PET-OMat-S calculations in UPET 0.3.1 are used to find the biaxial strain in the (100) plane at which Cd3Pt3SnSb (Pm) has a strain normal to the plane of −1.68 %, to within 0.30 %. Only the settings -2, -1, +1 and +2 % are open for runs.

Run 1 at −1 % yields 1.25 %.

So far the result is too high. Because a crystal that is stretched in a plane usually gets thinner across it, the search moves to +1 %. The result there is −1.87 %.

This meets the target within the tolerance, and no further runs are needed.